### Adjusting the biaxial strain in the (0001) plane to set the effective hole mass of GaInO3 (R-3)

We sought the biaxial strain in the (0001) plane at which GaInO3 (R-3) had an effective hole mass of 1.933 mₑ, within 0.010 mₑ, and answered the question with PBEsol in VASP. Only the settings -0.5, 0, +0.5 and +1 % were open to calculation.

The first run, at 0 %, gave 1.835 mₑ. The value was too low. Since one run alone did not indicate the direction, a second one followed at -0.5 %, giving 1.709 mₑ.

The last two runs, joined by a straight line, pointed to about +0.39 %. The next run was therefore made at +0.5 %, the nearest setting available, and gave 1.928 mₑ. It fell within the tolerance, so the search stopped at this point.